Using PBE in the unnamed plane-wave code, I searched for the pressure at which AlN (zinc blende) has a minimum direct gap of 3.94 eV, to within 0.02 eV. The available runs cover -2, -1, 0, 0.3, 0.7, 1.5, 3, 5, 7.5 and 10 GPa and nothing in between.

The run at 0 GPa comes out at 3.98 eV.

That is too high, and one run does not tell me which way to go, so I try 0.7 GPa next. It gives 4.01 eV.

A straight line through the last two runs reaches the target at about -0.93 GPa. The nearest setting available is -1 GPa, which gives 3.93 eV.

This result meets the target within the tolerance, and three runs were enough.